The task is to find which of 13 crystals that contain manganese has a bulk modulus of 49.2 GPa, within 3.0 GPa. The bulk modulus is calculated for one candidate at a time, with SevenNet-0 in SevenNet. The table below shows the volume per atom for each candidate. These values come from earlier calculations.

```
candidate   structure  volume per atom (Å³)
Mn4AlGaC2       P-6m2                 11.15
MnPd           P4/mmm                 15.28
Mg2MnB6          C2/m                  8.36
Mn3Al3Rh2       P-6m2                 15.41
MnCoNi2          Pmmm                 11.12
TaMnAlRu        F-43m                 14.21
ZrNb2Mn8Al       P3m1                 13.32
ZrTiMn2O6          R3                 11.92
MnFeCo5Pt        Pmmm                 11.59
MnCd2NiS4        P3m1                 22.14
MnFe2Co          P3m1                 10.73
ZrHfMn4        P6_3mc                 14.29
MnFe2Ni3B6       Amm2                  8.10
```

Among crystals that contain manganese, a larger volume per atom mostly goes with a lower bulk modulus. Earlier results show this. The choice of candidate follows from it.

The search starts with ZrHfMn4. The result is 169.7 GPa.

The result is above the target. So a crystal with a larger volume per atom comes next: MnCd2NiS4, at 22.14 Å³. It yields 50.9 GPa.

The match is found. The search ends here, after two runs.